The search seeks, among 10 films that contain lanthanum, one with an ionisation energy of 3.79 eV to within 0.09 eV, calculating each candidate in turn with PBE in VASP.

Earlier calculations provide the band gap for every candidate, as shown below.

```
candidate         crystal structure                     film  band gap (eV)
SrLaI4(001)                    C2/c                   12.4 Å           0.22
KLaTi2O6(100)                 I-42m                    5.5 Å           3.01
LaYSc2In2N6(110)                  –  10 Å, La at the surface           0.48
La4S5O(010)                      Cm                    8.6 Å           2.39
LaLu2ScO6(11-20)                  –   8 Å, Sc at the surface           2.66
La2ZnP2Te(11-20)              P-6m2                    6.9 Å           0.78
LaNbSi2O8(100)                I-4m2                    6.9 Å           2.47
LaSO(110)                      Cmce                    8.1 Å           1.95
LaSi(010)                      Pnma                    4.0 Å           0.29
LaCuTeO(100)                 P4/nmm                    6.3 Å           0.84
```

The choice is guided by earlier results for films that contain lanthanum, in which the ionisation energy is mostly higher where the band gap is larger.

LaYSc2In2N6(110) is taken first and gives 2.90 eV. Too low, so the search turns to a larger band gap, choosing LaCuTeO(100) (0.84 eV), which gives 3.05 eV. The last two results, joined by a straight line, point to a band gap near 2.62 eV. Among those left, LaLu2ScO6(11-20) at 2.66 eV is closest, and it gives 4.91 eV. The value is too high. La4S5O(010) is calculated next, because its band gap of 2.39 eV is smaller. The result is 4.46 eV. From the last two results, a linear estimate gives a band gap of about 1.99 eV. The closest candidate left is LaSO(110) (1.95 eV), which gives 3.79 eV. This meets the target of 3.79 eV within the tolerance, so the crystal is the one looked for.